The question for Si4GeC5 (I-4m2) is at which strain along [110] under uniaxial stress its volume per atom reaches 10.222 Å³, within 0.010 Å³. I am answering it with LDA calculations in CP2K. Runs are possible only at -2.4, -1.2, 0, +1.2 and +2.4 %, so the answer has to come from these settings.

My first calculation was at +2.4 %. The result is 10.468 Å³. The value so far was too high. Since stretching a crystal usually gives it more volume, I moved to 0 %, on the side this points to, and obtained 10.339 Å³. A straight line through the last two runs reaches the target at about -2.2 %. The nearest available setting is -2.4 %, which gives 10.220 Å³. This meets the target within the tolerance, so I concluded the search after three runs.